Crystals that contain aluminium: screening by Young's modulus

Goal: find, among 13 crystals that contain aluminium, a crystal whose Young's modulus is 101.83 GPa within 3.00 GPa. Calculations use PET-OMat-S+D3(BJ) in UPET, one candidate at a time.

Previous calculations give these mean nearest-neighbour distances for the candidates.

| candidate | structure | mean nearest-neighbour distance (Å) |
|---|---|---|
| Al2PBrCl2 | P2/m | 2.2615 |
| AlGa2In2P5 | C222 | 2.4052 |
| Al5BiSb4 | R3m | 2.6713 |
| Al5Ga3Sb8 | Cm | 2.6586 |
| Al2InSbAs2 | I-4m2 | 2.5413 |
| Y2ScAlN4 | I4/mmm | 2.2579 |
| Al2InP3 | P3m1 | 2.3818 |
| Al2GaIn3Se3S3 | Cm | 2.4886 |
| InAlSb2 | P3m1 | 2.7103 |
| Al7InSb4As2P2 | Cm | 2.4813 |
| AlGaIn3AsP4 | Cm | 2.4267 |
| K2AlInTe4 | I-42m | 2.9093 |
| Al5AsP4 | Imm2 | 2.3683 |

Guiding the choice: in earlier results for crystals that contain aluminium, those with a larger mean nearest-neighbour distance mostly had a lower Young's modulus. The search starts with Al5AsP4, whose Young's modulus comes out at 114.30 GPa. Above target, so the next pick is AlGa2In2P5, whose mean nearest-neighbour distance, 2.4052 Å, is larger. Result: 100.22 GPa. That matches the target within tolerance, and the search ends with this crystal.